Matching the minimum direct gap of GaIn3As2P2 (Amm2) to a target value through the pressure

The pressure at which the minimum direct gap of GaIn3As2P2 (Amm2) reaches 0.836 eV, within 0.009 eV, is sought by calculations with HSE06@PBE in GPAW. Structures relaxed previously with PBEsol were used for these calculations. No settings other than 0, 0.5, 1 and 2 GPa were considered in the runs.

Starting at 2 GPa, a value of 0.966 eV is obtained. The first run was made at the extreme setting and gave a value that is too high, so only settings on one side remain. The next run, at 1 GPa, gives 0.883 eV. From the last two runs, a straight line suggests about 0.43 GPa. The closest setting available is 0.5 GPa, which yields 0.839 eV. The target of 0.836 eV is met within the tolerance, and the search is stopped.